For BiSbTe3 (P2/m), we searched for the pressure at which the lattice parameter c equals 10.465 Å to within 0.010 Å, using optB88-vdW as implemented in CP2K. Runs could be performed only at 0, 0.5, 1 and 1.5 GPa.

The first run, at 1 GPa, gives 10.501 Å.

Our value is too high. We know that pressure usually shortens the lattice parameters, so the next setting to try is 1.5 GPa, and it yields 10.442 Å.

The search ends without a setting that satisfies the tolerance. Although the target of 10.465 Å falls between the results at 1 GPa and 1.5 GPa, both miss it by more than the tolerance. The nearer result is that of 1.5 GPa, at 10.442 Å, and interpolating linearly gives about 1.31 GPa.